Here we search for one setting. What biaxial strain in the (0001) plane brings the mean nearest-neighbour distance of Co5Cu3 (P-6m2) to 2.5054 Å? We accept any result within 0.0020 Å. The runs use GPAW with PBE. Keep in mind that we cannot pick any setting we like. Runs exist for -2.4, -1.2, 0, +1.2 and +2.4 % and nothing else.

Our starting point is -2.4 %. There the value is 2.4546 Å. We are too low at the moment. Recall that stretching a crystal usually moves its atoms apart. This points us to 0 %, which gives 2.4852 Å.

A linear estimate from the last two runs puts the target near +1.6 %. We take the closest setting we have, +1.2 %. The result is 2.4956 Å. Fit a straight line to the last two points. The target falls at roughly +2.3 %. So we run at +2.4 %, the nearest setting. We get 2.5041 Å. The result lies within the tolerance. The search is over after four runs.

Below, each run appears once, in the order in which it was made.

<table>
<tr><th>strain (%)</th><th>mean nearest-neighbour distance (Å)</th></tr>
<tr><td>-2.4</td><td>2.4546</td></tr>
<tr><td>0</td><td>2.4852</td></tr>
<tr><td>1.2</td><td>2.4956</td></tr>
<tr><td>2.4</td><td>2.5041</td></tr>
</table>